Which of 13 crystals that contain tantalum has a volume per atom of 12.01 Å³, within 0.20 Å³? The volume per atom is calculated one candidate at a time with MACE-MPA-0+D3(BJ) in MACE.

The table below gives the known mean atomic mass for each candidate.

```
candidate  structure  mean atomic mass (u)
Li2TaPO6         R-3                 32.18
Ta2O5             Cm                 63.13
TaNbO5            P1                 50.55
Ba2Ta2O7       Fd-3m                 68.05
Ta2O5           Pmmn                 63.13
TaCuN2          R-3m                 68.13
Li2TaVO6          R3                 34.18
CsLiTa2O6      Fm-3m                 59.77
TiTaGaO6      P4_2nm                 43.84
Li2TaNbO6         C2                 38.37
Y2TaNbO8        C222                 48.30
Li2TaPO6          R3                 32.18
KLiTa2O6        Cmmm                 50.39
```

In earlier results for crystals that contain tantalum, mean atomic mass and volume per atom mostly rise together. We pick candidates with this in mind. Ba2Ta2O7 is calculated first. The volume per atom is 15.15 Å³. Too high. Next is Y2TaNbO8, whose mean atomic mass is lower at 48.30 u. The result is 15.05 Å³. To bring the value down, a crystal with a lower mean atomic mass is chosen. This is Li2TaPO6 (R-3) (32.18 u), which gives 9.01 Å³. A linear estimate from the last two results gives a mean atomic mass of about 40.19 u. The closest remaining candidate is Li2TaNbO6 (38.37 u), which gives 11.96 Å³. This is the crystal sought. The search ends after four runs.